Target: a density of 3.92 g/cm³ for GaS (P6_3/mmc), within 0.01 g/cm³. Variable: biaxial strain in the (0001) plane. Method: r2SCAN+D3(BJ) in the unnamed code. Runs are available only at -1.5, 0, +1.5 and +3 %.

The search begins at -1.5 %, with a result of 4.01 g/cm³.

Current result: too high. Because stretching a crystal usually lowers its density, the search moves to +1.5 %. Result: 3.84 g/cm³.

From a straight line through the two latest results, the target is expected near +0.1 %. At 0 %, the nearest setting available, the result is 3.92 g/cm³.

The target was 3.92 g/cm³. This result is within tolerance, and the search stops here.